**Locating the pressure at which Zr2Pb2N3F3 (Pmmm) attains a prescribed density**

We ask what pressure brings the density of Zr2Pb2N3F3 (Pmmm) to 8.34 g/cm³, allowing a deviation of 0.04 g/cm³. The answer is sought through calculations with PBE in the unnamed code. At our disposal are runs at the settings 0, 5, 10 and 15 GPa and at no others, and it is within this set that the answer has to be found.

Starting at 0 GPa, one obtains 7.49 g/cm³. It is known that pressure raises the density. With the current value too low, this fixes the side on which the search must continue, and the run with 10 GPa returned 8.07 g/cm³. Drawing a straight line through the last two points, one expects the target near 14.7 GPa. The run at 15 GPa, the nearest setting to this, yields 8.32 g/cm³. This meets the target 8.34 g/cm³ within the tolerance, which concludes the search after three runs.